For NaO (P-62m), the share of O replaced by S is sought at which the density equals 2.520 g/cm³ within a tolerance of 0.030 g/cm³. The density is calculated with r2SCAN using the unnamed plane-wave code. Calculations are available only at 0, 16.7, 66.7, 83.3 and 100 %.

At 100 %, the starting point, the calculation gives 2.050 g/cm³. A value that is too low at the very edge of the range leaves only one direction open. Accordingly, 83.3 % is tried next, with a result of 2.068 g/cm³. Since the previous step went the right way but fell short, the next setting lies further on, at 66.7 %. It gives 2.158 g/cm³. The direction of the last step was correct, but its size was not sufficient. A run further on, at 16.7 %, yields 2.506 g/cm³. This is within the tolerance of the target, and the search ends here.